Which of 13 crystals of space group Cmmm reaches a formation energy of −2.5769 eV/atom, within 0.1000 eV/atom? Candidates are calculated one after another with r2SCAN in GPAW.

For each candidate, the volume per atom is available from earlier calculations. The values are as follows.

| candidate | volume per atom (Å³) |
|---|---|
| HfSi | 17.6 |
| Mg3ZnO4 | 9.4 |
| InFe5 | 13.4 |
| TiMo | 15.9 |
| NbAlO4 | 10.3 |
| WMo | 15.8 |
| ZrNb5N6 | 10.9 |
| HfTi3N4 | 10.1 |
| Nb3MoO8 | 11.7 |
| Ta3Nb | 18.1 |
| Al4CuRu | 13.9 |
| In3Ni2Ag | 18.7 |
| Cs2PbPBr | 43.6 |

For crystals of space group Cmmm, earlier results link a larger volume per atom to a higher formation energy in most cases. This trend guides which candidate comes next.

The search starts with Al4CuRu: formation energy is −0.3908 eV/atom. To bring the value down, Mg3ZnO4 (volume per atom 9.4 Å³, so smaller) is tried: −2.6047 eV/atom. That meets the target within the tolerance. This crystal is the one sought, and the search ends here.